Which of 15 crystals that contain titanium reaches an elastic constant C33 of 314.5 GPa, within 10.0 GPa? MACE-MPA-0 calculations in MACE test one candidate at a time.

Earlier calculations give the volume per atom of each candidate:

\begin{tabular}{lrr}
\hline
candidate & structure & volume per atom (Å³) \\
\hline
HfTiGe2O6 & P4/mmm & 12.95 \\
Ti4VN5 & R-3m & 9.34 \\
BaTiAl2O6 & R-3 & 13.97 \\
Nd2TiAlO6 & P4/mmm & 11.54 \\
Zr2TiN3 & P-3m1 & 11.36 \\
LiTiCo6C2 & P4/mmm & 10.45 \\
EuTi2PbO6 & P4/mmm & 12.37 \\
HfTi2C2 & P6\_3/mmc & 13.61 \\
Y3TiO6 & P-62m & 17.62 \\
Ti3N2 & R-3m & 11.25 \\
Ti6SiGe2 & P-62m & 15.96 \\
Ti2V2WC5 & R-3m & 9.67 \\
TiIrRuW & P4mm & 14.99 \\
ScTiSO6 & P312 & 10.26 \\
Ti3NbCN3 & R3m & 10.01 \\
\hline
\end{tabular}

Earlier results for crystals that contain titanium show that a larger volume per atom mostly goes with a lower elastic constant C33, which guides the choice.

Starting with Zr2TiN3, the calculated elastic constant C33 is 413.3 GPa.

To come down, the next choice is BaTiAl2O6, whose volume per atom of 13.97 Å³ is larger. It gives 164.2 GPa.

A straight line through the last two results puts the target at a volume per atom of about 12.40 Å³. Of those left, EuTi2PbO6 comes nearest (12.37 Å³) and gives 307.2 GPa.

This is the crystal that was wanted, and the search ends.